The question here is which of 11 crystals that contain zinc has a transverse speed of sound of 1.628 km/s, within 0.080 km/s. The transverse speed of sound is calculated with SevenNet-l3i5 in SevenNet 0.13.0, for one candidate at a time.

The mean atomic mass is already known for every candidate and is listed in the table below.

| candidate | structure | mean atomic mass (u) |
|---|---|---|
| Zn13Cr | C2/m | 64.42 |
| MgZnSe2 | P6_3mc | 61.91 |
| Sc3ZnO | Pm-3m | 43.25 |
| Zn2SeO | Cmmm | 56.43 |
| HfZn4SnO8 | P2/m | 49.05 |
| Y2ZnPt | P4/mmm | 109.57 |
| Mg4Zn3O7 | R-3m | 28.95 |
| Zn3Al2O6 | R3m | 31.46 |
| TiZn2GeO6 | R3 | 34.73 |
| Zn2Fe3Co3C2 | P4mm | 49.91 |
| ZnCuS2 | P3m1 | 48.26 |

Earlier results for crystals that contain zinc show that those with a higher mean atomic mass mostly have a lower transverse speed of sound. This guides the choice among the candidates.

1. Taking TiZn2GeO6 as the first candidate, we obtain a transverse speed of sound of 3.725 km/s.
2. The value is above the target, and the next candidate is therefore Y2ZnPt, whose mean atomic mass of 109.57 u is higher. Its result is 1.656 km/s.

That agrees with 1.628 km/s within the tolerance, so this crystal is the one we were looking for.